Biaxial strain in the (100) plane and the mean nearest-neighbour distance of Y2Si2O7 (C2/m)

Target: a mean nearest-neighbour distance of 1.7524 Å (within 0.0007 Å) for Y2Si2O7 (C2/m). The biaxial strain in the (100) plane is varied and each setting is calculated with PBE in VASP. The entries for this crystal cover -1.6, -0.8, 0, +0.8 and +1.6 % and no other settings.

First run: 0 %, giving 1.7559 Å.

The current result is too high, and stretching a crystal usually moves its atoms apart. The search therefore moves to -1.6 %. This gives 1.7491 Å.

By linear estimate from the last two runs, the target lies near -0.82 %. The run at -0.8 %, the closest setting available, gives 1.7524 Å.

The result meets the target of 1.7524 Å within the tolerance. The search is complete.